The aim is to find the biaxial strain in the (001) plane at which BaSrTi2O6 (Fm-3m) has a minimum direct gap of 1.674 eV, within 0.005 eV. Method: PBEsol in CP2K. All geometries come from an earlier relaxation with r2SCAN. The available settings are 0, +0.5, +1 and +1.5 %, and no others can be run.

First run: +1 %, result 1.661 eV.

That is too low, and one run does not show which way to go. A second run at +0.5 % gives 1.688 eV. Between +0.5 % and +1 % the result crosses 1.674 eV, yet neither setting lands within the tolerance. No setting in between is available. The nearest result is 1.661 eV, from +1 %. Interpolating linearly gives about +0.76 %.